Of 13 crystals that contain aluminium, which reaches a band gap of 2.7 eV, within 0.1 eV? Calculations with PW91 in GPAW answer this, one candidate at a time. For each candidate, the mean nearest-neighbour distance from earlier calculations is:

| candidate | structure | mean nearest-neighbour distance (Å) |
|---|---|---|
| MgAl2S4 | spinel | 2.433 |
| AlGaSbAs | R3m | 2.544 |
| Al2CdS4 | spinel | 2.457 |
| Lu2ScAlO6 | P4/mmm | 2.036 |
| LaAlO3 | cubic perovskite | 2.065 |
| AlBP2 | R3m | 2.090 |
| GaAlP2 | P-4m2 | 2.386 |
| Al2Ga2AsP3 | Fmm2 | 2.398 |
| AlIn2P3 | I-4m2 | 2.484 |
| AlGaInP3 | Imm2 | 2.425 |
| AlGa2P3 | P3m1 | 2.390 |
| TiAl2Co | Heusler | 2.625 |
| NaAlO2 | Fd-3m | 2.137 |

Within crystals that contain aluminium, earlier results show mean nearest-neighbour distance and band gap mostly moving in opposite directions, a larger mean nearest-neighbour distance with a smaller band gap. This guides the search. The search starts with NaAlO2, which gives 1.5 eV. The result lies below the target, so Lu2ScAlO6 is tried next, as its mean nearest-neighbour distance is smaller (2.036 Å). It gives 2.7 eV. The result is within the tolerance. This crystal is the one sought, found after two runs.